We now use the unnamed code and r2SCAN to find out at what pressure the basal-plane product of resistivity and mean free path of CuPt (R-3m) comes to 6.368 ×10⁻¹⁶ Ω m², allowing a tolerance of 0.010 ×10⁻¹⁶ Ω m². We are limited to a fixed set of settings here, namely 0, 5, 10, 15 and 20 GPa, so no other values can be chosen.

A first run at 5 GPa returns 6.527 ×10⁻¹⁶ Ω m². The value is too high, but with only one run we do not yet know which direction to take. A second run at 15 GPa gives 6.420 ×10⁻¹⁶ Ω m². A linear estimate from the last two runs points to about 19.9 GPa. The nearest setting we can use is 20 GPa, and it gives 6.367 ×10⁻¹⁶ Ω m². This is within the tolerance, so the search ends here.